In search of the right share of Ag replaced by Li: the mean nearest-neighbour distance of AgBr (rock salt)

At which share of Ag replaced by Li does the mean nearest-neighbour distance of AgBr (rock salt) reach 2.707 Å, within 0.007 Å? Calculations with PBEsol in Quantum ESPRESSO 7.5 are used to answer this question. Calculations are available only at the following settings: 0, 25, 75 and 100 %.

At 25 %, the starting point, the calculation returns 2.824 Å.

This is too high, and a single run does not show which way to go, so a second run is made at 75 %. It gives 2.769 Å.

That moved in the right direction, though not sufficiently. Continuing to 100 % yields 2.705 Å.

With this result inside the tolerance, the search is complete after three runs.